### AlGaIn2O6 (Cm): setting the volume per atom by means of biaxial strain in the (001) plane

Calculations with SevenNet-0 in SevenNet are carried out at several settings of biaxial strain in the (001) plane in order to determine where the volume per atom of AlGaIn2O6 (Cm) reaches 12.249 Å³, within 0.030 Å³. Runs can be carried out at -2, -1, 0, +1 and +2 % only.

At 0 %, the starting point, the calculation returns 12.094 Å³. The present value is too low. As stretching a crystal usually gives it more volume, the appropriate next setting is +2 %. The calculation at this setting gives 12.370 Å³. On a linear estimate from the last two runs, the target lies near +1.1 %. The closest setting available is +1 %, and the result there is 12.229 Å³. This result is within the tolerance, and the search ends after three runs.

The runs described above are listed below in the order in which they were performed.

```
strain (%)  volume per atom (Å³)
0                         12.094
2                         12.370
1                         12.229
```